For 10 crystals of three elements, the question is which one has a maximum zone-centre phonon frequency without LO shift of 219.6 cm⁻¹, give or take 20.0 cm⁻¹. The maximum zone-centre phonon frequency without LO shift of each candidate is calculated in turn with PET-OMat-S in UPET 0.3.1.

The following table lists the known mean atomic mass of each candidate.

| candidate | mean atomic mass (u) |
|---|---|
| VAlO3 (cubic perovskite) | 25 |
| LaGdH6 (R-3m) | 38 |
| WMoSi (half-Heusler) | 103 |
| Zr3CN2 (P-3m1) | 52 |
| MgHg5S6 (Cm) | 102 |
| HgPb5S6 (P-6m2) | 119 |
| MnFeCo2 (C2/m) | 57 |
| Co3Ni2Pd2 (I4mm) | 72 |
| Mn2FeNi3 (Pmmm) | 57 |
| ZrHfSn (P-62m) | 129 |

Within crystals of three elements, earlier results point to a lower maximum zone-centre phonon frequency without LO shift for those with a higher mean atomic mass, in most cases. This serves as a guide in the search.

Starting with MnFeCo2, the calculation gives 307.9 cm⁻¹.

The result exceeds the target. Moving to a higher mean atomic mass, the next candidate is MgHg5S6 (102 u), which gives 316.1 cm⁻¹.

Contrary to the rule of thumb, MgHg5S6 took the value further from the target. Clearly mean atomic mass does not decide everything, and the search continues. Since the value is above the target, a candidate with a higher mean atomic mass is chosen: HgPb5S6, at 119 u. Its result is 242.3 cm⁻¹.

A linear estimate from the last two results gives a mean atomic mass of about 124 u. With 129 u, ZrHfSn is the closest of the remaining crystals, and it yields 218.0 cm⁻¹.

Here the search is complete. This is the crystal that matches 219.6 cm⁻¹.